**Poisson's ratio of MgZnO2 (R3m) as a function of biaxial strain in the (0001) plane**

This entry determines the biaxial strain in the (0001) plane at which MgZnO2 (R3m) attains a Poisson's ratio of 0.365, within a tolerance of 0.001. The calculations use PBEsol and were run in Quantum ESPRESSO 7.5. The available settings are restricted to -0.75, 0, +0.75 and +1.5 %, and no intermediate values can be computed.

The search begins at +1.5 %, where the value obtained is 0.340. A value that is too low at the extreme setting used first confines the search to one side. Accordingly, the next run is made at +0.75 % and gives 0.349. According to a straight line through the last two points, the target lies at about -0.58 %. Of the available settings, -0.75 % is nearest. It yields 0.365. At -0.75 % the result, 0.365, is within the required tolerance. The search is complete after three runs.